Among 12 crystals that contain gallium, which one has a minimum direct gap of 1.37 eV, to within 0.10 eV? Candidates are calculated one after the other with PBEsol in VASP. The following table gives the formation energy of each candidate, taken from previous calculations.

| candidate | formation energy (eV/atom) |
|---|---|
| GaBSeO2 (Ima2) | -1.50 |
| Ga2PN (Pmc2_1) | -0.35 |
| AlGa3P4 (P-4m2) | -0.45 |
| CsRbGa6 (Cm) | -0.19 |
| Ga6AsP5 (P-4m2) | -0.39 |
| GaB3P4 (P-43m) | -0.22 |
| Sc3Zn2GaO8 (R-3m) | -2.70 |
| Ga2CdO4 (I-4) | -1.65 |
| AlGaAg2S4 (I-42m) | -0.61 |
| InGaZnO4 (R3m) | -1.73 |
| AlGa3InN5 (Cm) | -0.29 |
| Al2GaN3 (Immm) | -0.98 |

Earlier results for crystals that contain gallium show that those with a higher formation energy mostly have a smaller minimum direct gap. This relation is used to guide the choice of candidates. The first candidate is CsRbGa6, whose minimum direct gap comes out as 0.53 eV. Being below the target, this result points to a crystal with a lower formation energy. Al2GaN3, whose formation energy is -0.98 eV/atom, gives 2.80 eV. On a linear estimate from the last two results, the target corresponds to a formation energy of about -0.48 eV/atom. The candidate nearest to this is AlGa3P4, at -0.45 eV/atom, and the calculation gives 1.49 eV. Fitting a straight line to the last two points gives a formation energy of roughly -0.40 eV/atom for the target. Among the candidates left, Ga6AsP5, with -0.39 eV/atom, is closest. Its result is 1.39 eV. This is the crystal that was sought, and the search concludes here.